Among 10 films with (11-20) faces, I searched for one with an ionisation energy of 4.881 eV, within 0.040 eV. The calculations used PBE in VASP 6.6.1, one candidate per run. The band gap of every candidate is already known from earlier calculations. I have listed them below.

```
candidate         crystal structure    film  band gap (eV)
Pb4TeSeS2(11-20)                R3m   4.4 Å           1.59
CdSnP2(11-20)                   R3m   8.5 Å           0.56
ZnCdHgSe3(11-20)               P3m1   4.3 Å           1.69
AlIn4P5(11-20)                  R3m   4.1 Å           1.93
Ga3In2As5(11-20)                R3m   4.2 Å           1.51
GaBAs2(11-20)                   R3m  11.2 Å           0.31
GeSnTeS(11-20)                  R3m   4.2 Å           1.06
ScH2Cl(11-20)                P6/mmm   5.4 Å           0.58
KNaCl2(11-20)                  R-3m   4.3 Å           4.56
KInS2(11-20)                   R-3m   5.9 Å           1.66
```

I went by a trend seen in earlier results for films with (11-20) faces. Those with a larger band gap mostly have a higher ionisation energy. AlIn4P5(11-20) came first. Its ionisation energy is 5.534 eV. That is too high. So the next candidate has a smaller band gap: CdSnP2(11-20), at 0.56 eV. It gives 5.127 eV. The value is too high. Next came GaBAs2(11-20), with a smaller band gap of 0.31 eV. That gives 4.700 eV. The short answer is that the search found nothing. In total it took three runs. Based on what we computed and on the search rule, the band gap we need lies between 0.31 eV and 0.56 eV. I went through the candidates we had not tried yet. None of them has a band gap in that range. The best we got was 4.700 eV, for GaBAs2(11-20).